The aim is to find the biaxial strain in the (10-10) plane at which the volume per atom of Li8SnO6 (R-3) reaches 8.75 Å³, within 0.02 Å³. Calculations with rigid-ion Morse in LAMMPS 22 Jul 2025 are used to answer this. Because the runs were restricted to -2, -1, 0, +1 and +2 %, intermediate settings are not considered here.

Starting at -1 %, the calculation returns 8.84 Å³. Given that stretching a crystal usually gives it more volume, and that the present value is too high, the setting -2 % follows. Its result is 8.76 Å³. The result is close enough to the target value of 8.75 Å³, so the search ends after two runs.